**On the biaxial strain in the (0001) plane required for a chosen minimum direct gap in SiGe3 (P3m1)**

Using PySCF 2.15.1 at the PBE0 level, we search for the biaxial strain in the (0001) plane at which SiGe3 (P3m1) attains a minimum direct gap of 1.390 eV, to within 0.020 eV. The calculations employ structures relaxed in advance with r2SCAN. Runs are available exclusively at -1.5, -0.75, 0, +0.75 and +1.5 %, and no intermediate settings were examined.

The first calculation, at −1.5 %, gives 1.748 eV. With the extreme setting yielding an excessive value in the first run, the remaining candidates all lie on a single side. The subsequent calculation at −0.75 % returns 1.637 eV. A linear estimate based on the last two runs places the target near +0.92 %. The closest setting available is +0.75 %, which yields 1.395 eV. Agreement with 1.390 eV is thus achieved within the tolerance, concluding the search after three runs.